Selection from crystals that contain gallium by volume per atom

Which of 10 crystals that contain gallium has a volume per atom of 20.6 Å³, within 0.7 Å³, is examined here with PBEsol in the unnamed code, the volume per atom being calculated for one candidate at a time. Known values of the mean atomic mass for the candidates are collected in the following table.

| candidate | mean atomic mass (u) |
|---|---|
| InGaZnO4 (R3m) | 44.8 |
| GaN (CsCl type) | 41.9 |
| Ga2O3 (C2/m) | 37.5 |
| Ga2O3 (R-3c) | 37.5 |
| Nb3Ga (Pm-3n) | 87.1 |
| GaAlAs2 (R3m) | 61.6 |
| GaNi (CsCl type) | 64.2 |
| GaAs (Pm-3n) | 72.3 |
| GaTl2As3 (I-4m2) | 117.2 |
| Zn2GaInO5 (P6_3/mmc) | 43.9 |

The choice of candidates was guided by earlier results for crystals that contain gallium, according to which those with a higher mean atomic mass mostly show a larger volume per atom.

1. For GaN, the first crystal calculated, the volume per atom comes out as 9.9 Å³.
2. To raise the result, a crystal with a higher mean atomic mass is selected: GaAs (72.3 u). Its calculation yields 28.4 Å³.
3. A straight-line estimate through the latest two results gives a mean atomic mass of about 59.5 u. Of the candidates not yet calculated, GaAlAs2 lies nearest, at 61.6 u, and yields 22.8 Å³.
4. This result is too high, so a crystal with a lower mean atomic mass is taken next: InGaZnO4, with a mean atomic mass of 44.8 u. It gives 11.7 Å³.

After four runs, the search was concluded without a match. A mean atomic mass between 44.8 u and 61.6 u is indicated for the sought crystal by the guiding rule and the data collected, but no untried candidate lies within that range. The nearest result was that of GaAlAs2, 22.8 Å³.